Among 9 crystals that contain magnesium, the aim was to find one with a band gap of 2.332 eV within 0.200 eV. The band gap was calculated for one candidate at a time with vdW-DF-C09 in SIESTA. Structural relaxation had been carried out beforehand with r2SCAN, and those structures were used without change. The following table gives the mean atomic mass of each candidate, which was available beforehand.

```
candidate	structure	mean atomic mass (u)
CaMgO2	Pmmn	24.1
KMgBiH6	P3m1	30.9
YMgTl	P-62m	105.9
MgCdO2	Pmmn	42.2
MgZnCdO3	Cmc2_1	41.7
MgZnO2	Pmmn	30.4
KYMgH6	P3m1	17.6
Mg3Hf2O7	Cmc2_1	45.2
MgHgO2	Pmmn	64.2
```

Candidates were selected using the trend found earlier for crystals that contain magnesium: a higher mean atomic mass mostly came with a smaller band gap.

The first candidate was MgHgO2, for which the band gap came out as 0.000 eV. As the last result was too low, the search moved to a lower mean atomic mass and took CaMgO2 (24.1 u), giving 4.281 eV. The straight line through the previous two results reached the target at a mean atomic mass of about 42.4 u. Among those left, MgCdO2 was nearest, at 42.2 u, and its result was 1.065 eV. A linear estimate from the two most recent results put the target near a mean atomic mass of 35.1 u. The closest remaining candidate was KMgBiH6, with 30.9 u, which yielded 2.388 eV. This crystal met the requirement, and the search ended after four runs.